## The mean nearest-neighbour distance of AlInCu2O4 (R-3m) as a function of strain along [0001] under uniaxial stress

Using MACE-MPA-0 in MACE, I searched for the strain along [0001] under uniaxial stress that brings the mean nearest-neighbour distance of AlInCu2O4 (R-3m) to 1.922 Å, within 0.002 Å. The settings are limited to 0, +1, +2 and +3 %, so any run has to use one of them.

At 0 %, the first run gave 1.918 Å.

The value so far is too low. Since stretching a crystal usually moves its atoms apart, I moved to +1 %, which gave 1.928 Å.

This search ended without a match. 0 % and +1 % are next to each other among the available settings, and their results enclose 1.922 Å, yet both fall outside the tolerance. I record 0 % as the closest, with 1.918 Å. Interpolating linearly between them puts the target at about +0.4 %.